Selecting from crystals that contain arsenic a crystal with a wanted band gap

Exercise: which of 12 crystals that contain arsenic has a band gap of 1.12 eV, within 0.04 eV? The band gap is calculated with HSE06 in VASP, one candidate at a time. Before these calculations, the crystal structures were relaxed with r2SCAN. The table below lists the mean atomic mass of each candidate, known in advance.

| candidate | mean atomic mass (u) |
|---|---|
| Al2Ga2Sb3As (Pm) | 79.2 |
| HfRhAs (half-Heusler) | 118.8 |
| InAs (NiAs type) | 94.9 |
| MgHgPb2As4 (I-4) | 117.4 |
| GaBAsN (Pmn2_1) | 42.4 |
| CdAs2 (I4_122) | 87.4 |
| Al3As2N (Cmc2_1) | 40.8 |
| GaIn4Sb3As2 (Cm) | 104.4 |
| Ga3Sb2As (Imm2) | 87.9 |
| CuSiAsS (R3m) | 49.7 |
| AlGaIn2As4 (P-42m) | 78.3 |
| GaIn4Sb4As (Cm) | 109.1 |

Guide: in earlier results for crystals that contain arsenic, the band gap is mostly smaller where the mean atomic mass is higher.

Calculating CuSiAsS first yields a band gap of 1.05 eV. Too low, so the next pick has a lower mean atomic mass: GaBAsN, 42.4 u, giving 1.10 eV. This is the crystal sought, found after two runs.